### Finding the biaxial strain in the (001) plane that gives In2Pt (antifluorite) a set density

Task: find the biaxial strain in the (001) plane at which the density of In2Pt (antifluorite) reaches 10.626 g/cm³ within 0.020 g/cm³, using r2SCAN calculations in VASP. The search is restricted to the settings -2, -1, 0, +1 and +2 %.

Start at 0 %, which gives 10.704 g/cm³. Value too high. Since stretching a crystal usually lowers its density, next: +1 %, giving 10.620 g/cm³. This matches 10.626 g/cm³ within the tolerance. The search ends after two runs.